Among 8 crystals of space group P321 that contain fluorine, we want one whose volume per atom is 12.02 Å³, within 0.06 Å³. The volume per atom is calculated for each candidate in turn, with PBE+U in VASP.

The table gives the mean atomic mass of each candidate, which is known in advance.

```json
[
  {"candidate": "LiMn2F6", "mean atomic mass (u)": 25.6},
  {"candidate": "Cr2Ag6GeF18", "mean atomic mass (u)": 43.2},
  {"candidate": "LiMnInF6", "mean atomic mass (u)": 32.3},
  {"candidate": "LiMnZnF6", "mean atomic mass (u)": 26.8},
  {"candidate": "LiMnGaF6", "mean atomic mass (u)": 27.3},
  {"candidate": "NaGaFeF6", "mean atomic mass (u)": 29.2},
  {"candidate": "VNiAgF6", "mean atomic mass (u)": 36.8},
  {"candidate": "LiMnAlF6", "mean atomic mass (u)": 22.5}
]
```

Among crystals of space group P321 that contain fluorine, those with a higher mean atomic mass mostly have a larger volume per atom as well, judging by earlier results. That shapes which candidate we try.

The first candidate is LiMnInF6, and its volume per atom comes out at 13.08 Å³. Since the value is too high, we try LiMnZnF6, which has a lower mean atomic mass of 26.8 u. Result: 11.59 Å³. Linear estimate from the last two results: a mean atomic mass of about 28.4 u. Among the candidates left, NaGaFeF6 is closest (29.2 u) and gives 12.81 Å³. From the last two runs, a linear estimate suggests a mean atomic mass near 27.6 u. LiMnGaF6 is closest among the rest at 27.3 u, and it comes out at 11.91 Å³. Closing note on this search. The results so far, read together with the guiding rule, put the mean atomic mass of the wanted crystal between 27.3 u and 29.2 u. Among the candidates not yet tried, none has a mean atomic mass in that range. Nearest so far: 11.91 Å³, for LiMnGaF6.